### Search over strain along [1-100] under uniaxial stress for a target mean nearest-neighbour distance of Pt2SnTe6 (P-3m1)

The task is to find the strain along [1-100] under uniaxial stress at which the mean nearest-neighbour distance of Pt2SnTe6 (P-3m1) reaches 2.790 Å, within 0.001 Å. This is determined by calculations with PBE+D3(BJ) in the unnamed code. Settings other than -3, -2, -1 and 0 % cannot be run.

At 0 %, the calculated value is 2.806 Å. Given that the present value is too high and that stretching a crystal usually moves its atoms apart, the appropriate next setting is -1 %. It gives 2.798 Å. The linear estimate is -2.0 %. The next run is therefore at -2 %, and it gives 2.790 Å. The deviation from the target is within the tolerance, which ends the search.

All runs are summarised below in the order of execution.

| strain (%) | mean nearest-neighbour distance (Å) |
|---|---|
| 0 | 2.806 |
| -1 | 2.798 |
| -2 | 2.790 |